Among 12 point defects in crystals that contain scandium, you look for a defect formation energy of 1.55 eV, with a tolerance of 0.20 eV. The calculations run one by one in Quantum ESPRESSO with PBEsol.

The following table shows, for each candidate, the outward shift of the neighbours that earlier calculations report.

| candidate | crystal structure | defect | mean outward shift of neighbours (Å) |
|---|---|---|---|
| ScTaPb2O6 | Amm2 | O vacancy (next to 2 Sc), cell of 29 atoms | 0.1 |
| ScIr2 | cubic Laves | Ir-on-Sc antisite, cell of 24 atoms | -0.1 |
| YSc2GaN4 | Pmmm | Ga vacancy, cell of 31 atoms | 0.1 |
| Sc2GeTe3Se | – | Ge vacancy, sheet, cell of 27 atoms | -0.1 |
| YScAl2In2N6 | P3m1 | Al vacancy (site 2 of 2), cell of 35 atoms | 0.2 |
| Sc2AlGaO6 | R3 | Ga-on-Sc antisite (site 1 of 2), cell of 40 atoms | -0.1 |
| Sc3AlIn3N7 | Cm | N vacancy (next to 2 Al, 3 In and 1 Sc), cell of 27 atoms | 0.0 |
| ScRuP | P-62m | Sc-on-Ru antisite, cell of 27 atoms | 0.1 |
| Sc5AlN6 | P2/m | N vacancy (site 3 of 4), cell of 23 atoms | 0.1 |
| ScIn3N4 | P4/mmm | In vacancy (site 2 of 2), −3% biaxial strain in the (001) plane, cell of 31 atoms | 0.1 |
| YSc4Al2N7 | Cm | Sc vacancy (site 4 of 4), cell of 41 atoms | 0.2 |
| Sc3ZrN4 | Pm-3m | Zr vacancy, cell of 31 atoms | 0.1 |

For point defects in crystals that contain scandium, previous calculations show that outward shift of the neighbours and defect formation energy mostly rise together. A larger outward shift of the neighbours thus points to a higher defect formation energy, and we choose accordingly. The Zr vacancy in Sc3ZrN4 comes first, with a defect formation energy of 6.36 eV. Since the value exceeds the target, the Ge vacancy in Sc2GeTe3Se comes next, with a smaller outward shift of the neighbours of -0.1 Å. It gives 1.60 eV. That matches the target of 1.55 eV, and the search ends after two runs.